The aim is to find, among 8 crystals that contain gallium, one with an effective electron mass of 0.279 mₑ, within 0.010 mₑ. Candidates are calculated one by one with GLLB-SC in GPAW 26.7.0. All calculations use structures previously relaxed with PBE. For each candidate, the minimum direct gap from earlier calculations is as follows:

```
candidate,structure,minimum direct gap (eV)
Al2GaPN2,P2_1,4.207
Ga8As3P5,Pm,1.571
AlGaO3,Cm,5.628
AlGa3As3P,Amm2,1.359
Ga3As2P,Cm,1.167
GaBP2,P3m1,1.369
GaAlP2,R3m,2.884
ScGaN2,C2/m,2.807
```

Within crystals that contain gallium, earlier results indicate that the effective electron mass is mostly larger where the minimum direct gap is larger. This guides which candidate comes next.

The search starts with Ga8As3P5, which gives 0.175 mₑ.

Since the result lies below the target, ScGaN2 comes next, with a larger minimum direct gap of 2.807 eV. Its value is 0.221 mₑ.

By a linear estimate from the last two results, the target lies near a minimum direct gap of 4.365 eV. The closest candidate left is Al2GaPN2 (4.207 eV), which yields 0.263 mₑ.

A larger minimum direct gap should raise the result, so AlGaO3 (5.628 eV) follows and gives 0.367 mₑ.

The search ends without a match. The results so far and the rule that guided the search indicate that the wanted crystal should have a minimum direct gap between 4.207 eV and 5.628 eV, but no untried candidate falls in that range. The closest result was that of Al2GaPN2, at 0.263 mₑ.